### Share of Nb replaced by Fe needed for Nb (bcc) to reach a target volume per atom

The task was to find the share of Nb replaced by Fe at which the volume per atom of Nb (bcc) reached 15.98 Å³, within 0.20 Å³. This was determined with MEAM calculations in LAMMPS 22 Jul 2025. The available runs covered 0, 25, 50 and 75 %, and nothing in between or beyond.

The first run, at 0 %, gave 18.01 Å³.

Since the first run was already at the limit of the range and gave too high a value, the remaining settings all lay in one direction. 25 % was selected next. Result: 16.10 Å³.

The result met the target of 15.98 Å³ within the tolerance, so no further runs were made.